Among 10 crystals that contain copper, the aim was to find one with a maximum zone-centre phonon frequency without LO shift of 238.6 cm⁻¹ within 6.0 cm⁻¹. The maximum zone-centre phonon frequency without LO shift was calculated for one candidate at a time with PBEsol in the unnamed plane-wave code.

The mean nearest-neighbour distance of each candidate, known from earlier calculations, is listed below.

| candidate | mean nearest-neighbour distance (Å) |
|---|---|
| NiCuAg2Sn4 (C2/m) | 2.6103 |
| Ga2Cu2Se3S (C2) | 2.3165 |
| Cu2AgIr (P4/mmm) | 2.5881 |
| TiAlCu (half-Heusler) | 2.4889 |
| InCuAg (half-Heusler) | 2.6269 |
| InNiCu2 (P4/mmm) | 2.6127 |
| TaAlCoCu (P4mm) | 2.5030 |
| Al3NiCu2 (P-3m1) | 2.5013 |
| Ta2CuIr (I4/mmm) | 2.7671 |
| YCu (CsCl type) | 2.9658 |

The choice was guided by earlier results for crystals that contain copper, in which a larger mean nearest-neighbour distance mostly went with a lower maximum zone-centre phonon frequency without LO shift.

The initial candidate, TiAlCu, gave a maximum zone-centre phonon frequency without LO shift of 314.7 cm⁻¹.

Since the value exceeded the target, the next candidate had a larger mean nearest-neighbour distance. This was InCuAg (2.6269 Å), which gave 186.3 cm⁻¹.

The straight line through the previous two results reached the target at a mean nearest-neighbour distance of about 2.5707 Å. Among those left, Cu2AgIr was nearest, at 2.5881 Å, and its result was 246.9 cm⁻¹.

The result was too high, so a crystal with a larger mean nearest-neighbour distance was chosen next: NiCuAg2Sn4, with a mean nearest-neighbour distance of 2.6103 Å. It gave 213.1 cm⁻¹.

No further candidate was calculated. Taken together, the results and the search rule indicated mean nearest-neighbour distance between 2.5881 Å and 2.6103 Å for the wanted crystal, yet no untried candidate had a value there. Of all the results, that of Cu2AgIr came closest, with 246.9 cm⁻¹.